At which strain along [110] under uniaxial stress does the mean nearest-neighbour distance of SrLi4Se2Br2 (P4/mmm) reach 2.6466 Å, within 0.0007 Å? I answer this with PBE calculations in VASP. My calculations cover -1.5, -0.75, 0, +0.75 and +1.5 % and nothing else.

At +1.5 %, the first result is 2.6486 Å.

The last result was too high. Since stretching a crystal usually moves its atoms apart, the target lies toward +0.75 %, and that run gave 2.6465 Å. This result is within the tolerance, which ends the search after two runs.